## Finding a crystal with a chosen elastic constant C12 among crystals of space group P3m1

Problem: among 11 crystals of space group P3m1, find one with an elastic constant C12 within 3.00 GPa of 39.59 GPa. Method: PBE, in SIESTA 5.4.2, calculating one candidate after another. From earlier calculations we already know the mean nearest-neighbour distance of every candidate. These values are collected in the following table.

```
candidate,mean nearest-neighbour distance (Å)
ZnSnTeSe,2.694
MgZn2CdO4,2.019
AlGa2SbP2,2.441
MgCdNF,2.089
TiSiC2,1.950
V2GeSn,2.556
MgGeSbN,2.166
Si3Ge,2.396
MgZnNF,1.977
ZnBeS2,2.180
MgHgNF,2.047
```

Earlier calculations on crystals of space group P3m1 show that the elastic constant C12 mostly decreases as the mean nearest-neighbour distance increases. This rule, which we apply only to crystals of space group P3m1, guides the choice. The first candidate is MgZn2CdO4, and its elastic constant C12 comes out as 102.57 GPa. Since the value is too high, we look for a larger mean nearest-neighbour distance. V2GeSn, at 2.556 Å, gives 96.50 GPa. This is too high, so we turn to a crystal with a larger mean nearest-neighbour distance: ZnSnTeSe, with 2.694 Å. It gives 25.81 GPa. At this point the search stops without a match. From the results so far and the rule that guided the search, the crystal we want should have a mean nearest-neighbour distance between 2.556 Å and 2.694 Å, yet none of the untried candidates falls in that range. The closest result came from ZnSnTeSe, with 25.81 GPa.